Which of the 12 crystals that contain sulfur has a longitudinal speed of sound of 3.333 km/s? A result within 0.070 km/s is accepted, and the longitudinal speed of sound is obtained for each candidate separately from Stillinger-Weber calculations in LAMMPS 22 Jul 2025.

For each candidate, the mean nearest-neighbour distance has been calculated previously. These values are collected in the table.

```
candidate	structure	mean nearest-neighbour distance (Å)
ZnCd5SeS5	P2	2.475
Zn6Te4SeS	P3	2.494
Cd2Hg6Te6SeS	R3m	2.676
Zn3SeS2	Imm2	2.375
Hg4Te3S	Pmm2	2.668
Cd2HgSe2S	Imm2	2.580
ZnCd2HgSe3S	Pm	2.498
Cd2TeS	P3m1	2.599
Cd2Hg2Te2SeS	Pmm2	2.634
Cd3TeSeS	P3m1	2.604
Hg5TeSe3S	Imm2	2.626
Zn4HgSe2S3	Cm	2.401
```

Earlier results for crystals that contain sulfur show that those with a larger mean nearest-neighbour distance mostly have a lower longitudinal speed of sound. This is used to guide the choice of the next candidate.

The first candidate is ZnCd2HgSe3S, and its longitudinal speed of sound is found to be 4.008 km/s. As the result is too high, Cd2TeS is taken next, its mean nearest-neighbour distance of 2.599 Å being larger. The calculation gives 3.906 km/s. Since the result exceeds the target, the next candidate should have a larger mean nearest-neighbour distance. Hg4Te3S is chosen (2.668 Å), and 2.888 km/s is obtained. If the last two results are joined by a straight line, the target corresponds to a mean nearest-neighbour distance of roughly 2.638 Å. Among those not yet calculated, Cd2Hg2Te2SeS (2.634 Å) is nearest, and the result is 3.326 km/s. The search is concluded here, as this crystal gives the required value.